### Finding a crystal with a given refractive index among crystals of space group C2

Which of 13 crystals of space group C2 has a refractive index of 2.973, within 0.040? Calculations in the unnamed plane-wave code with r2SCAN answer this, one candidate after another.

The table below gives the band gap for each candidate. These values come from earlier calculations.

| candidate | band gap (eV) |
|---|---|
| MgZn3Te2Se2 | 2.0 |
| Mg3ZnSe2S2 | 3.2 |
| Zn2Si2As3P | 1.4 |
| Lu4SO5 | 4.1 |
| Al2Ga3InP6 | 1.9 |
| AlPSe2S2 | 2.1 |
| Li2Ga2SeS3 | 3.4 |
| Ge2Se3S | 2.1 |
| Al2Ag2TeSe3 | 1.7 |
| Na2Al2SeS3 | 4.0 |
| Ge3SnSe8 | 1.9 |
| Mg2GeSnAs2P2 | 1.5 |
| MgGa2Te2Se2 | 2.0 |

For crystals of space group C2, earlier results link band gap and refractive index. When the band gap is larger, the refractive index is mostly lower. This guides the search.

The first crystal tried is Ge2Se3S. The result is 2.493. The value is too low. We therefore choose a crystal with a smaller band gap. That crystal is Zn2Si2As3P, with 1.4 eV. It gives 3.254. The last two results define a straight line. That line reaches the target at a band gap of about 1.7 eV. Of the candidates left, Al2Ag2TeSe3 is nearest (1.7 eV). It yields 2.548. A linear estimate suggests a band gap of about 1.5 eV. No remaining candidate is closer to this than Mg2GeSnAs2P2, at 1.5 eV. The calculation gives 3.007. The result lies within the tolerance. So this is the crystal sought.